Search for the biaxial strain in the (0001) plane that brings the mean nearest-neighbour distance of MoSe2 (P6_3/mmc) to 2.5214 Å, within 0.0009 Å, using PET-OMat-S+D3(BJ) calculations in UPET. We are restricted to -1.5, -0.75, 0, +0.75 and +1.5 %. Any other setting cannot be run.

First run at +0.75 %: 2.5304 Å.

As the value is too high and stretching a crystal usually moves its atoms apart, the search moves to 0 %. This gives 2.5255 Å.

Drawing a straight line through the last two points puts the target near −0.63 %. The closest setting on offer is −0.75 %. Result: 2.5210 Å.

That meets the target of 2.5214 Å within tolerance. No further runs needed.

The table below gives every run, in the order carried out.

```
strain (%)  mean nearest-neighbour distance (Å)
0.75                                     2.5304
0                                        2.5255
−0.75                                    2.5210
```